At which biaxial strain in the (001) plane does the density of MgPb2TeO6 (Fm-3m) come to 8.463 g/cm³, to within 0.010 g/cm³? Calculations with PET-OMAD-S in UPET are used to find out. Settings other than -0.75, 0, +0.75 and +1.5 % cannot be run.

The first run, at -0.75 %, gives 8.539 g/cm³. So far the value is too high. It is known that stretching a crystal usually lowers its density. The next setting is therefore +0.75 %, which gives 8.382 g/cm³. A straight line through the last two runs reaches the target at about -0.02 %. The nearest available setting is 0 %, which gives 8.461 g/cm³. The deviation from the target is within the tolerance, which ends the search.